# Search among crystals that contain gallium for a specified volume per atom

To find which of 13 crystals that contain gallium reaches a volume per atom of 21.4 Å³ (within 0.5 Å³), candidates were run one by one with LDA in CP2K.

Known values of mean atomic mass for all candidates are given in the following table.

<table>
<tr><th>candidate</th><th>mean atomic mass (u)</th></tr>
<tr><td>Al2Ga5InAs8 (Cm)</td><td>70</td></tr>
<tr><td>AlGaIn2As3P (Cm)</td><td>73</td></tr>
<tr><td>AlGaCu2Se4 (I-4)</td><td>67</td></tr>
<tr><td>AlGaO3 (Cm)</td><td>29</td></tr>
<tr><td>AlGa4In3As8 (Pm)</td><td>78</td></tr>
<tr><td>Al2GaAs2N5 (R3m)</td><td>34</td></tr>
<tr><td>MgGaInO4 (R3m)</td><td>39</td></tr>
<tr><td>Al2GaBSb4 (Pmm2)</td><td>78</td></tr>
<tr><td>MnGaFeAs (P2_1)</td><td>64</td></tr>
<tr><td>GaBSbN (R3m)</td><td>54</td></tr>
<tr><td>CaGaSiH (P3m1)</td><td>35</td></tr>
<tr><td>Ga2In2As3N (Pm)</td><td>76</td></tr>
<tr><td>Mg4GaSb (R-3m)</td><td>48</td></tr>
</table>

Earlier results for crystals that contain gallium show that those with a higher mean atomic mass mostly have a larger volume per atom. This guides the choice of candidates.

1. Starting with MgGaInO4 gives a volume per atom of 11.5 Å³.
2. Next, Al2Ga5InAs8, picked for its higher mean atomic mass of 70 u because the last value was too low. It returns 22.9 Å³.
3. A straight line through the last two results puts the target at a mean atomic mass of about 66 u. Of the remaining candidates, AlGaCu2Se4 comes nearest (67 u), and it gives 21.0 Å³.

At 21.0 Å³, AlGaCu2Se4 satisfies the target in three runs.